Selecting from silver-doped crystals by substitution energy

Goal: among 15 silver-doped crystals, a crystal with a substitution energy of 3.1 eV (within 0.1 eV). Each candidate was run singly with MACE-MPA-0 in MACE 0.3.16. Earlier calculations had given the distance to the site's neighbours for every candidate. These values are listed below.

| candidate | crystal structure | defect | mean distance to neighbours (Å) |
|---|---|---|---|
| Pb6Te2SeS3 | P2/m | Ag-doped, cell of 24 atoms | 3.1861 |
| YZnGaO4 | R3m | Ag-doped, cell of 28 atoms | 2.2719 |
| IrRu | R-3m | Ag-doped, cell of 32 atoms | 2.7585 |
| Na2Be2O3 | P2_1/c | Ag-doped, cell of 28 atoms | 2.3866 |
| Y3Pd4 | R-3 | Ag-doped, cell of 28 atoms | 3.0386 |
| Zn2Cd2HgS5 | R3m | Ag-doped, cell of 40 atoms | 2.5645 |
| Re2C | P6_3/mmc | Ag-doped, cell of 24 atoms | 2.3268 |
| CdGeAs2 | I-42d | Ag-doped, cell of 40 atoms | 2.5899 |
| MnSe | NiAs type | Ag-doped, cell of 36 atoms | 2.8196 |
| InPt3 | Cu3Au type | Ag-doped, cell of 32 atoms | 2.8590 |
| Mg3Zn2CdO6 | P3m1 | Ag-doped, cell of 36 atoms | 2.2879 |
| Na2Pt | Cmcm | Ag-doped, +1.5% biaxial strain in the (10-10) plane, cell of 24 atoms | 3.2353 |
| MgZn5O6 | Cm | Ag-doped, cell of 36 atoms | 2.2770 |
| Pt | fcc | Ag-doped, cell of 27 atoms | 2.8110 |
| Ti | P6/mmm | Ag-doped, cell of 36 atoms | 2.9811 |

Guide for the choice: in earlier results for silver-doped crystals, those with a larger distance to the site's neighbours mostly had a lower substitution energy.

1. Run 1 was on Ag-doped CdGeAs2. The substitution energy came to 0.6 eV.
2. Result too low. Moved to a smaller distance to the site's neighbours with Ag-doped YZnGaO4 (2.2719 Å): 3.0 eV.

The value fell within the tolerance, so the search ended with this crystal.